## Searching point defects in crystals that contain lead for a given substitution energy

Which of the 10 point defects in crystals that contain lead has a substitution energy of 5.5 eV, give or take 0.2 eV? I checked one candidate at a time with PBEsol calculations in the unnamed code.

For each candidate, the change in volume per atom is known from previous calculations:

```
candidate,crystal structure,defect,change in volume (%)
PbClF,Pmmn,"Se-doped, −2% biaxial strain in the (100) plane, cell of 24 atoms",4.845
WPbO4,I4_1/a,"Cl-doped, cell of 24 atoms",4.731
SnPbSe2,P1,"Bi-doped, cell of 24 atoms",0.449
BaTi2PbO6,I4mm,"N-doped, cell of 40 atoms",0.840
Ac2ZnPb,Heusler,"La-doped, cell of 32 atoms",-0.691
Pb5Te3Se2,R-3m,"Na-doped, cell of 30 atoms",-1.102
HfPbO3,R3c,"Ag-doped, cell of 30 atoms",-2.268
Mg3Pb4Se4S3,R3m,"Cl-doped, cell of 42 atoms",-0.328
In4Sn3Pb,I-42m,"Al-doped, cell of 32 atoms",-1.332
CdPb3Te4,R-3m,"Sb-doped, cell of 32 atoms",0.685
```

The guide here was a trend from earlier results for point defects in crystals that contain lead, in which a larger change in volume per atom mostly comes with a higher substitution energy. First up was Cl-doped Mg3Pb4Se4S3, with a result of −0.4 eV. Since the result was too low, I moved to a crystal with a larger change in volume per atom, Se-doped PbClF (4.845 %), and got 5.4 eV. This one fits, and the search ended after two runs.